For AlGa6InSb8 (F-43m), the biaxial strain in the (110) plane is sought that gives a mean nearest-neighbour distance of 2.7123 Å, with a tolerance of 0.0010 Å. All runs use PBE in VASP 6.6.1. The protocol allows calculations at 0, +1, +2 and +3 % and at no intermediate or further settings.

Run 1, at 0 %, gives 2.7043 Å.
At this stage the result is too low, and stretching a crystal usually moves its atoms apart. Setting +1 % is therefore run next. It gives 2.7121 Å.
At +1 %, with 2.7121 Å, the target is met. The search took two runs.